### K2SiF6 (Fm-3m): finding the right strain along [001] under uniaxial stress for a target transverse strain

What strain along [001] under uniaxial stress puts the transverse strain of K2SiF6 (Fm-3m) at −0.567 %? Within 0.050 % is good enough. We try settings one by one with BLYP in SIESTA. The choices are -1.6, -0.8, +0.8 and +1.6 %. Those are the only settings we can run.

At −1.6 %, the result is 0.452 %. That's our starting point. Our value is too high. Because a crystal that is stretched in one direction usually shrinks across it, the next step is −0.8 %. It gives 0.229 %. Put a straight line through those two points. The target sits at roughly +2.06 %. We run +1.6 %, the nearest setting, and get −0.585 %. This one is within the tolerance. So we are finished. It took three runs.

The table below lists every run so far, in order.

| strain (%) | transverse strain (%) |
|---|---|
| −1.6 | 0.452 |
| −0.8 | 0.229 |
| 1.6 | −0.585 |